Among 11 crystals that contain boron, we seek one with a volume per atom of 10.56 Å³ to within 0.30 Å³, calculating the volume per atom with r2SCAN in VASP for one candidate at a time. Each candidate is listed below together with its mean atomic mass, which is known beforehand.

| candidate | structure | mean atomic mass (u) |
|---|---|---|
| YAl3B2N6 | Cm | 22.96 |
| B3AsPN | Cm | 25.39 |
| LuRh3B2 | P6/mmm | 84.22 |
| AlGa2BN4 | Pm | 29.16 |
| CuBSeS | P-4 | 46.35 |
| OsRe2B2 | P4/mbm | 116.85 |
| Sc4In2BN7 | I4mm | 37.02 |
| Al5B2As7 | R3m | 48.64 |
| AlB2N3 | P-4m2 | 15.10 |
| YScBN3 | Imm2 | 31.12 |
| YAg3B | Pm-3m | 84.67 |

Earlier results for crystals that contain boron indicate that those with a higher mean atomic mass mostly also have a larger volume per atom, and this trend guides the choice of candidates. We begin with LuRh3B2, for which the volume per atom is 12.91 Å³. The result is above the target, so Al5B2As7, with a lower mean atomic mass of 48.64 u, is calculated next and gives 20.35 Å³. With Al5B2As7, the result diverges from the target despite the rule of thumb, suggesting that factors other than the mean atomic mass also play a role. The search goes on. Since the result lies above the target, the next candidate should have a lower mean atomic mass. The choice is AlB2N3 (15.10 u), giving 7.26 Å³. A straight line through the last two results places the target at a mean atomic mass of about 23.56 u. Of the remaining candidates, YAl3B2N6 (22.96 u) comes closest and gives 10.66 Å³. As this matches the target within the tolerance, the crystal sought has been found and the search terminates.